We look for the biaxial strain in its plane that brings the band gap of GeSe (single layer) to 1.046 eV, allowing a deviation of 0.007 eV. Each run uses r2SCAN in VASP 6.6.1. All crystal structures had first been relaxed with LDA, and the calculations start from these. Keep in mind that the crystal can be computed at 0, +0.5, +1 and +1.5 % only.

A first run is made at +1.5 %, and it gives 1.135 eV. Next comes +1 %, which gives 1.090 eV. It is chosen because the first run, made at the extreme setting, gave a value that was too high, so only settings on the opposite side are left to try. From a straight line through the two latest points, the target should be near +0.51 %. At +0.5 %, the nearest possible setting, we get 1.046 eV. Since this value lies within the tolerance, no further run is needed.